This part of the report searches for the pressure that gives HfAu2 (I4/mmm) a maximum zone-centre phonon frequency without LO shift of 145 cm⁻¹, within 1 cm⁻¹, based on calculations with r2SCAN in VASP. Only the settings 0, 2, 4 and 8 GPa were available for the runs.

A first run was made at 4 GPa and gave 152 cm⁻¹. As the value so far is too high and one run gives no direction, a second calculation at 0 GPa was carried out, with the result 145 cm⁻¹. This value is sufficiently close to the target, and so no further runs were needed.